## Choice of share of P replaced by Sb for a target mean nearest-neighbour distance of MnFeP (P-62m)

Target: a mean nearest-neighbour distance of 2.6272 Å for MnFeP (P-62m), within 0.0100 Å. The share of P replaced by Sb is varied, and each run is calculated with r2SCAN in VASP. Runs can be made at 0, 33.3, 66.7 and 100 % and at no other settings.

The run at 66.7 % comes first and gives 2.3872 Å. This is too low, and one run does not show which way to go. A second run at 0 % gives 2.3281 Å. The direction was wrong. A run on the other side, at 100 %, gives 2.6225 Å. This satisfies the target within tolerance, and the search ends.